Among 11 crystals that contain magnesium, one is sought whose formation energy equals −2.85 eV/atom to within 0.10 eV/atom. Candidates are calculated in turn with PBE, using Quantum ESPRESSO 7.5.

Earlier calculations provide the volume per atom for every candidate. These values are given in the following table.

| candidate | volume per atom (Å³) |
|---|---|
| MgZrAl2O6 (R32) | 9.7 |
| MgCd5Se3S3 (P3m1) | 27.4 |
| MgGeN2 (R3m) | 12.3 |
| MgSiN2 (I-42d) | 10.8 |
| Mg2SiSnO6 (R3) | 10.3 |
| MgZnPbS3 (Imm2) | 20.8 |
| MgTa2PbN4 (I-4m2) | 12.1 |
| Mg4SiSnO8 (F-43m) | 10.7 |
| CaMgTi4O8 (Amm2) | 10.5 |
| Na2MgSiO4 (Pc) | 13.1 |
| MgCrO3 (cubic perovskite) | 10.3 |

For crystals that contain magnesium, previous results indicate that the formation energy is mostly higher where the volume per atom is larger. The choice of the next candidate is based on this trend.

1. The search begins with MgTa2PbN4. Its formation energy is calculated to be −0.23 eV/atom.
2. As the result exceeds the target, the next candidate should have a smaller volume per atom. MgZrAl2O6, with 9.7 Å³, gives −2.93 eV/atom.

For MgZrAl2O6 the result, −2.93 eV/atom, is within the required tolerance. The search is complete after two runs.